Target: a band gap of 4.505 eV ± 0.010 eV for HfO2 (P4_2/nmc). Setting varied: strain along [001] under uniaxial stress. Method: PBEsol in SIESTA 5.4.2. Runs are available only at -2, -1, 0, +1 and +2 %.

The search starts at 0 %, where the value is 4.579 eV. The result is above the target. To learn the direction, a run at +1 % follows, which gives 4.584 eV.

The direction was wrong. A run at -1 %, on the opposite side, gives 4.511 eV. This meets the target of 4.505 eV within the allowed deviation. No further runs are needed.